This example shows how to search 9 crystals that contain germanium for a volume per atom of 25.7 Å³, to within 0.5 Å³, by calculating the volume per atom of one candidate at a time with CHGNet 0.3.0 in the chgnet package.

The mean atomic mass is already known for all the candidates. It is listed below.

| candidate | structure | mean atomic mass (u) |
|---|---|---|
| CuGe3Te4 | Cmmm | 98.98 |
| PtGe | zinc blende | 133.86 |
| SiGeO4 | P-42_1m | 27.45 |
| SiGe3O8 | P2/m | 31.16 |
| Si5Ge3 | Cmm2 | 44.79 |
| SiGe2 | Imm2 | 57.78 |
| Ca2HfGeO6 | P4/mmm | 42.73 |
| Si3Ge | P-4m2 | 39.22 |
| Ti3GeS4O | P-6m2 | 40.05 |

We can use earlier results for crystals that contain germanium here: those with a higher mean atomic mass mostly have a larger volume per atom, so this guides the choice.

The first candidate is Ti3GeS4O. Its volume per atom comes out as 17.5 Å³. We are below the target, so we go to CuGe3Te4, whose mean atomic mass is higher at 98.98 u. This gives 25.4 Å³. This is close enough, so this crystal is our answer after two runs.